The biaxial strain in the (0001) plane required for In4SeS3 (P-3m1) to have a volume per atom of 26.7 Å³, within a tolerance of 0.1 Å³, is found through a series of PBE+D3(BJ) calculations in VASP. Calculations are available only at the settings -1, 0, +1 and +2 %.

The search begins at 0 %, where the result is 27.1 Å³. Physical reasoning fixes the next step. The present value is too high, and stretching a crystal usually gives it more volume, so the search continues with −1 %, giving 26.7 Å³. This meets the target: at −1 %, the value is 26.7 Å³. The search took two runs.